# Matching a wanted density among crystals that contain aluminium

Here the question is which crystal among 8 crystals that contain aluminium reaches a density of 3.3 g/cm³, within 0.1 g/cm³. We calculate the density candidate by candidate with PBE in the unnamed plane-wave code. We can use the mean atomic mass, which is already known for all candidates, and which the table below lists.

| candidate | structure | mean atomic mass (u) |
|---|---|---|
| Sc2AlN3 | P-3m1 | 26.5 |
| HfAl2 | P6_3/mmc | 77.5 |
| Al2GaInO6 | R3 | 33.5 |
| Al2GaAsP2 | Imm2 | 43.4 |
| ScAlSi | P-6m2 | 33.3 |
| Al4GeC2 | R3m | 29.2 |
| AlIn3Sb4 | Cm | 107.3 |
| AlGa3Sb3As | Amm2 | 84.5 |

Among crystals that contain aluminium, earlier results show that the density is mostly higher when the mean atomic mass is higher, which gives us a sensible order in which to test the candidates. We start with AlGa3Sb3As, whose density comes out as 4.9 g/cm³. Since we are above the target, the next candidate should have a lower mean atomic mass. We choose Al2GaAsP2, whose mean atomic mass is 43.4 u, and get 3.3 g/cm³. This crystal is therefore the one we were looking for, and the search ends here.